**Finding the share of Ir replaced by Fe that gives Ni4Ir5 (I4/mmm) a target bulk modulus**

We look for the share of Ir replaced by Fe that brings the bulk modulus of Ni4Ir5 (I4/mmm) to 195.47 GPa, with a tolerance of 6.00 GPa. Each run uses MACE-MPA-0 in MACE 0.3.16. You can run the calculation only at 40, 60, 80 and 100 %.

The first run, at 60 %, gives 210.85 GPa. Too high, and with only one point you cannot tell the direction. The next run, at 40 %, gives 234.59 GPa.

A straight line through the two latest points meets the target at roughly 73 %. At 80 %, the nearest setting, the result is 180.36 GPa. No setting reaches the target of 195.47 GPa. The neighbouring settings 60 % and 80 % give results on either side of it, but neither lies within the tolerance. The closer one is 80 %, with 180.36 GPa. A straight line between the two results crosses the target at about 70 %.